The aim of this search is to identify, among 13 crystals that contain cobalt, one whose maximum zone-centre phonon frequency without LO shift equals 404 cm⁻¹ to within 8 cm⁻¹. Each candidate was calculated individually with UPET at the PET-OMat-S level.

For reference, the values of mean nearest-neighbour distance obtained in earlier calculations are summarised below for all candidates.

| candidate | mean nearest-neighbour distance (Å) |
|---|---|
| CoNi4Pd2Pt (P4mm) | 2.52 |
| Nb3Co6CuW3 (Cm) | 2.50 |
| Fe3Co7 (P3m1) | 2.47 |
| GdCoAgB2 (I-4m2) | 2.20 |
| MnCo2CuGe2 (P-3m1) | 2.43 |
| Al6CoAu (P-6m2) | 2.49 |
| TiCo4W (F-43m) | 2.47 |
| TaAlCoIr (P4mm) | 2.57 |
| Mn3Co2PtSb3 (P3m1) | 2.52 |
| Mn2CoNiP2 (P2_1/m) | 2.25 |
| CoNiRu (I4mm) | 2.51 |
| Al2CoNi (Pmc2_1) | 2.44 |
| Fe2Co3Au3 (Pmmm) | 2.62 |

Previous results for crystals that contain cobalt show a general tendency for the maximum zone-centre phonon frequency without LO shift to be lower when the mean nearest-neighbour distance is larger, and candidates were chosen with this in mind. The first candidate is Nb3Co6CuW3, for which the maximum zone-centre phonon frequency without LO shift comes out at 356 cm⁻¹. The value lies below the target. The next candidate, Al2CoNi, has a smaller mean nearest-neighbour distance of 2.44 Å and yields 404 cm⁻¹. This crystal is therefore the one sought, and the search ends here.